Among 16 crystals that contain hydrogen, one with a volume per atom of 27.4 Å³ (tolerance 0.7 Å³) is wanted. Candidates are calculated singly with PET-MAD-S 1.6 in UPET. The candidates and their known mean atomic masses are listed here.

| candidate | structure | mean atomic mass (u) |
|---|---|---|
| CsNaGeH6 | F-43m | 26.06 |
| CsAlH4 | I-4m2 | 27.32 |
| BaAlSiH | P3m1 | 48.35 |
| K2HBrO | P2_1/m | 35.02 |
| ZnAg2SiH8 | P3m1 | 26.44 |
| AlHO2 | Pa-3 | 15.00 |
| LiAg3Pd2H4 | Amm2 | 54.74 |
| CsH | CsCl type | 66.96 |
| ZrTeH2O6 | R-3 | 31.68 |
| CsRbH2 | R-3m | 55.10 |
| Na2ZnHgH6 | Fm-3m | 31.80 |
| YGaH2O4 | Pm | 28.08 |
| CuAgB2H8 | P3m1 | 16.76 |
| KAgB2H8 | P3m1 | 14.72 |
| MgH2 | rutile | 8.77 |
| CaScSiH | P-6m2 | 28.53 |

Among crystals that contain hydrogen, a higher mean atomic mass has mostly gone with a larger volume per atom in earlier results. The search uses this to pick candidates. The search begins with YGaH2O4, whose volume per atom is 9.6 Å³. The result is below the target. We move to a higher mean atomic mass and try CsH (66.96 u), which gives 27.9 Å³. CsH meets the target of 27.4 Å³ with 27.9 Å³, after two runs.